**Searching crystals with the Heusler structure that contain silver for a target maximum zone-centre phonon frequency without LO shift**

This search looks for a maximum zone-centre phonon frequency without LO shift of 217.46 cm⁻¹, within 7.00 cm⁻¹, among 10 crystals with the Heusler structure that contain silver. Each candidate is calculated in turn with PBEsol in Quantum ESPRESSO 7.5.

For guidance, the known mean atomic mass of each candidate appears below.

```json
[
  {"candidate": "ZrZnAg2", "mean atomic mass (u)": 93},
  {"candidate": "MgZnAg2", "mean atomic mass (u)": 76},
  {"candidate": "NbAgRu2", "mean atomic mass (u)": 101},
  {"candidate": "CdAg2Pb", "mean atomic mass (u)": 134},
  {"candidate": "LiAg2Si", "mean atomic mass (u)": 63},
  {"candidate": "Li2AgAu", "mean atomic mass (u)": 80},
  {"candidate": "InNi2Ag", "mean atomic mass (u)": 85},
  {"candidate": "TaAgRu2", "mean atomic mass (u)": 123},
  {"candidate": "TiInAg2", "mean atomic mass (u)": 95},
  {"candidate": "LiAg2Ge", "mean atomic mass (u)": 74}
]
```

Previous results on crystals with the Heusler structure that contain silver indicate that the maximum zone-centre phonon frequency without LO shift is mostly lower where the mean atomic mass is higher. The search relies on this trend.

Our first candidate, NbAgRu2, yields 203.94 cm⁻¹. The value lies below the target, so we move to a lower mean atomic mass. TiInAg2 has 95 u and gives 181.15 cm⁻¹. TiInAg2 does not follow the trend. Its result moves away from the target, so the mean atomic mass is not the sole guide. The search goes on. Since the value is below the target, we try Li2AgAu, with a lower mean atomic mass of 80 u. This gives 404.07 cm⁻¹. Fitting a straight line to the last two results gives a mean atomic mass of about 93 u. Of the candidates left, ZrZnAg2 lies closest with 93 u. The calculation returns 185.95 cm⁻¹. We draw a straight line through the last two results. It places the target near a mean atomic mass of 91 u. The nearest remaining candidate, InNi2Ag at 85 u, gives 218.53 cm⁻¹. The search is complete after five runs, as this crystal meets the target within the tolerance.